At which biaxial strain in the (0001) plane does Mg2Zn2SeS3 (P3m1) have a density of 3.450 g/cm³? Tolerance 0.006 g/cm³. Runs use SevenNet-l3i5+D3(BJ) in SevenNet. We can compute at -1.6, -0.8, 0, +0.8 and +1.6 % and at no other settings.

Initial setting 0 %. Got 3.385 g/cm³. Value too low at this point. Stretching a crystal usually lowers its density, so we try -1.6 % next. The run gives 3.450 g/cm³. This is within the tolerance of the target. The search ends.